We wanted to find the strain along [11-20] under uniaxial stress at which GaBP2 (R3m) had a volume per atom of 16.1 Å³, give or take 0.1 Å³. For that we ran PBEsol in VASP. Only the settings 0, +1.5, +3 and +4.5 % are admissible for the calculations.

We started at 0 % and got 15.6 Å³.
Since stretching a crystal usually gives it more volume, and our value was too low, we went to +3 % next. It came out at 15.9 Å³.
A straight line through the last two runs reached the target at about +5.0 %. The nearest setting available was +4.5 %, and it gave 16.1 Å³.
This result was close enough to the target of 16.1 Å³, and the search ended after three runs.